## Mean nearest-neighbour distance of TiMo5 (P4/mmm) as a function of strain along [100] under uniaxial stress

The strain along [100] under uniaxial stress at which TiMo5 (P4/mmm) has a mean nearest-neighbour distance of 2.718 Å (tolerance 0.001 Å) is determined from a series of PBE calculations with VASP. Calculations are available only at -2, -1, 0, +1 and +2 %.

An initial calculation at 0 % gives 2.726 Å. It is known that stretching a crystal usually moves its atoms apart. As the value so far is too high, the search continued with −2 %. The result was 2.718 Å. This is within the tolerance of the target, and the search ends.